The question was which of 8 crystals of space group P4mm had a formation energy of −0.910 eV/atom, within 0.040 eV/atom. We calculated the formation energy one candidate at a time, with optB88-vdW in VASP 6.6.1.

The table shows the mean nearest-neighbour distance of the candidates, as found in earlier calculations.

```
candidate,mean nearest-neighbour distance (Å)
AuBiO2,2.32
TaCuW2,2.71
TiTaW2,2.76
TaW2Mo,2.77
CuBiO2,2.13
NaBiO2,2.26
NiRuSi2,2.35
AgBiO2,2.30
```

Among crystals of space group P4mm, a larger mean nearest-neighbour distance had mostly gone with a higher formation energy in earlier results. We used this to choose.

1. The search began with AuBiO2, which gave −0.524 eV/atom.
2. The result was above the target. We chose CuBiO2, whose mean nearest-neighbour distance was smaller at 2.13 Å. It gave −0.912 eV/atom.

This was the one. It met the target of −0.910 eV/atom, and the search ended after two runs.